At what pressure does the change in volume per atom of KAsO3 (Fd-3m) come to -5.869 %, within 0.300 %? To answer this, we ran calculations with PBE in Quantum ESPRESSO at a sequence of settings. The calculations could only be carried out at 4, 8, 12 and 16 GPa, so the answer has to be read from these settings.

The search opened with a run at 4 GPa, which gave -3.061 %. Since the first result was too high and had come from a setting at the edge of the range, every remaining candidate lay on a single side of it. The search moved to 8 GPa, and this run gave -5.727 %. That is close enough to the target of -5.869 %, and no further runs were needed.